Sulfur-doped crystals that contain selenium screened for a prescribed substitution energy

This section describes a search among 11 sulfur-doped crystals that contain selenium for a substitution energy of −0.27 eV, with a tolerance of 0.03 eV. Calculations are performed with PET-MAD-S 1.6 in UPET 0.3.1, one candidate at a time.

Below, each candidate is listed with its change in volume per atom from earlier calculations.

```
candidate,crystal structure,defect,change in volume (%)
Cu3SbSe4,I-42m,"S-doped, cell of 32 atoms",-0.973
K3BaSe2Cl,P4/mmm,"S-doped, cell of 28 atoms",-0.127
Se,Pbam,"S-doped, cell of 32 atoms",-0.454
PbSe,rock salt,"S-doped, cell of 32 atoms",-0.618
Zn2TeSe,P2,"S-doped, cell of 24 atoms",-3.026
PdTeSe,P3m1,"S-doped, cell of 27 atoms",-0.666
Cu3PSe4,Pmn2_1,"S-doped, cell of 32 atoms",-1.065
PtTeSe,P3m1,"S-doped, cell of 27 atoms",-0.624
OsSe2,Pa-3,"S-doped, cell of 24 atoms",-1.008
MgHgSe2,P-4m2,"S-doped, cell of 32 atoms",-0.877
Cu3AsSe4,I-42m,"S-doped, cell of 32 atoms",-1.014
```

Among sulfur-doped crystals that contain selenium, earlier results show that the substitution energy is mostly higher where the change in volume per atom is larger. The candidates are chosen with this in mind. The search starts with S-doped PdTeSe, which gives 0.15 eV. The last result exceeds the target. A candidate with a smaller change in volume per atom is therefore calculated: S-doped Cu3PSe4 (−1.065 %), which yields −0.26 eV. The search ends here, since this crystal reaches the target of −0.27 eV within the tolerance after two runs.